This entry records a search for the strain along [1-100] under uniaxial stress at which CrN (P6_3/mmc) attains a volume per atom of 7.931 Å³ to within 0.007 Å³, using r2SCAN in VASP 6.6.1. Calculations for this entry are available only at -3, -2, -1 and 0 %.

The search begins at 0 %, where the result is 8.027 Å³. The value so far is too high, and since stretching a crystal usually gives it more volume, the next setting to try is -1 %, which gives 7.980 Å³. Taking a straight line through the previous two runs, the target falls at about -2.0 %, and the closest setting that can be used, -2 %, produces 7.934 Å³. This result lies within the tolerance, and the search ends.

All runs from the steps above are collected in the table below, kept in the order in which they were done.

| strain (%) | volume per atom (Å³) |
|---|---|
| 0 | 8.027 |
| -1 | 7.980 |
| -2 | 7.934 |